## Crystals that contain vanadium with a target mean nearest-neighbour distance: a computational search

Among 12 crystals that contain vanadium, we seek one with a mean nearest-neighbour distance of 1.9166 Å within 0.0300 Å. The mean nearest-neighbour distance is calculated for one candidate at a time with MACE-MPA-0 in MACE.

Known values of mean atomic mass for the candidates are given below.

```
candidate	mean atomic mass (u)
Ti7VC4 (R3m)	36.17
Ta2VN3 (P-62m)	75.81
VFe3 (Cu3Au type)	54.62
NbV2O6 (P-3m1)	32.31
VSiO4 (I4_1md)	23.84
NbVWSi6 (Fmm2)	55.13
VBeN2 (P6_3/mmc)	21.99
VPt3 (I4/mmm)	159.05
Hf4VCr2N7 (C2/m)	69.07
Hf2NbVO8 (I-4)	52.40
Sr3V2O8 (R-3m)	37.90
VO2 (fluorite)	27.65
```

For crystals that contain vanadium, prior data suggest that the mean atomic mass and the mean nearest-neighbour distance rise together: a higher mean atomic mass mostly coincides with a larger mean nearest-neighbour distance. This relation is used to guide the search.

The search starts with VSiO4, which gives 1.7989 Å. This result is too low, so a crystal with a higher mean atomic mass is chosen next: Sr3V2O8, with a mean atomic mass of 37.90 u. It gives 1.9123 Å. Its result meets the target of 1.9166 Å, so this is the crystal that was looked for.